### Which pressure gives H2C6S2I2O (P-1) the wanted volume per atom

To find the pressure that gives H2C6S2I2O (P-1) a volume per atom of 14.7 Å³ within 0.1 Å³, I ran rVV10 calculations in VASP. Runs are possible only at 0, 1.5, 3 and 4.5 GPa.

I started at 0 GPa, which gives 16.7 Å³.

The value so far is too high. Since pressure lowers the volume per atom, the next run was 1.5 GPa, which gave 15.5 Å³.

Drawing a straight line through the last two results puts the target near 2.5 GPa. I ran the nearest setting, 3 GPa, and got 14.8 Å³.

That is close enough to 14.7 Å³, so no further runs are needed.